### Selecting from crystals that contain silicon by mean nearest-neighbour distance

Among 12 crystals that contain silicon, which reaches a mean nearest-neighbour distance of 2.339 Å to within 0.030 Å? Calculations with VASP at the r2SCAN level, one crystal at a time, decide it. Listed below is the mean atomic mass of each candidate, already known:

| candidate | mean atomic mass (u) |
|---|---|
| TiSiO4 (P6_3mc) | 23.3 |
| Si5C3 (P-43m) | 22.1 |
| TaV4Si3 (I4/mcm) | 58.6 |
| Ti3VSi4 (Pmmm) | 38.4 |
| TaNbSi2 (R-3m) | 82.5 |
| SiGe (R-3m) | 50.4 |
| Si3C (R3m) | 24.1 |
| BeCdSi2P4 (I-4) | 37.7 |
| MnSiO3 (R-3) | 26.2 |
| SiC (P4_2/mnm) | 20.0 |
| LuSi2 (P6/mmm) | 77.0 |
| HfTiSiGe (Cmm2) | 81.8 |

Earlier results show that, for crystals that contain silicon, the mean nearest-neighbour distance is mostly larger when the mean atomic mass is higher. This guides which candidate comes next.

The first candidate is Ti3VSi4, with a mean nearest-neighbour distance of 2.568 Å. Too high. Next is SiC, with the lower mean atomic mass of 20.0 u, giving 1.859 Å. From a straight line through the last two points, the mean atomic mass should be near 32.5 u. We choose BeCdSi2P4, with 37.7 u, and obtain 2.271 Å. After three runs, the search stops without a find. Going by the results and the search rule, the mean atomic mass should be between 37.7 u and 38.4 u, and none of the remaining candidates has a value in that range. The closest was BeCdSi2P4, with 2.271 Å.